Determination of the biaxial strain in the (001) plane that yields a prescribed strain normal to the plane in MgZnO2 (Cm)

Calculations with PET-OMat-S in UPET 0.3.1 are used to find the biaxial strain in the (001) plane for which MgZnO2 (Cm) attains a strain normal to the plane of -1.3 %, to within 0.2 %. The settings considered here are restricted to -1.6, -0.8, +0.8 and +1.6 %.

The first run, at +0.8 %, yields -0.8 %. It is known that a crystal that is stretched in a plane usually gets thinner across it. With the current value too high, the calculation was therefore repeated at +1.6 %, which yielded -1.6 %. No setting was found that meets the target. The results for +0.8 % and +1.6 %, which are adjacent, enclose -1.3 %, yet both lie outside the tolerance. The nearest value, -1.6 %, is obtained with +1.6 %, and a straight line between the two results reaches the target at roughly +1.30 %.